r2SCAN calculations in VASP are run one candidate at a time to find which of 12 crystals that contain boron has a minimum direct gap of 2.84 eV, within 0.10 eV. Values of the volume per atom from earlier calculations are collected below for all candidates.

<table>
<tr><th>candidate</th><th>volume per atom (Å³)</th></tr>
<tr><td>In3BN4 (P3m1)</td><td>13.328</td></tr>
<tr><td>InBO3 (R-3c)</td><td>10.535</td></tr>
<tr><td>Al2Ga3BN6 (P3m1)</td><td>10.216</td></tr>
<tr><td>InBN2 (I-42d)</td><td>9.648</td></tr>
<tr><td>Sc2BN3 (P-3m1)</td><td>9.441</td></tr>
<tr><td>B2SbP (P-4m2)</td><td>14.650</td></tr>
<tr><td>B5As4P (R3m)</td><td>13.287</td></tr>
<tr><td>GaBN2 (R3m)</td><td>8.640</td></tr>
<tr><td>BCl3 (P6_3/m)</td><td>24.279</td></tr>
<tr><td>InCu2BSe4 (I-4)</td><td>20.600</td></tr>
<tr><td>Al2BAsP2 (Imm2)</td><td>18.062</td></tr>
<tr><td>Al2B3As5 (C2)</td><td>17.061</td></tr>
</table>

Guiding the choice here is a trend from earlier results for crystals that contain boron, in which a larger volume per atom mostly comes with a smaller minimum direct gap.

1. GaBN2 is the first candidate. Its minimum direct gap is 3.76 eV.
2. B5As4P follows, as its volume per atom of 13.287 Å³ is larger and the last result was too high. The result is 2.80 eV.

That value lies within the tolerance, and the search among crystals ends here after two runs.